## Finding the strain along a shortest lattice vector under uniaxial stress that gives C (single layer) the wanted maximum zone-centre phonon frequency without LO shift

The question is at which strain along a shortest lattice vector under uniaxial stress the maximum zone-centre phonon frequency without LO shift of C (single layer) reaches 1523.73 cm⁻¹, within 7.00 cm⁻¹. We answer it with PBE calculations in GPAW. Runs exist for -3, -1.5, 0, +1.5 and +3 %. Those are the only settings we can pick from.

Starting at 0 %, the result is 1568.38 cm⁻¹. That's over the target, and a single run doesn't show the direction. So we try −1.5 %, and that gives 1613.33 cm⁻¹. Using a straight line through the two latest runs, we'd expect the target at about +1.5 %. We run the nearest setting, +1.5 %, and get 1542.70 cm⁻¹. If we draw a straight line through the last two runs, it reaches the target at about +2.3 %. The nearest setting we can use is +3 %, and that gives 1520.00 cm⁻¹. This result is within the tolerance, which ends the search.

To keep track, the table below lists every run so far in the order it was carried out.

```json
[
  {"strain (%)": 0, "max. phonon at Γ, no LO shift (cm⁻¹)": 1568.38},
  {"strain (%)": -1.5, "max. phonon at Γ, no LO shift (cm⁻¹)": 1613.33},
  {"strain (%)": 1.5, "max. phonon at Γ, no LO shift (cm⁻¹)": 1542.70},
  {"strain (%)": 3, "max. phonon at Γ, no LO shift (cm⁻¹)": 1520.00}
]
```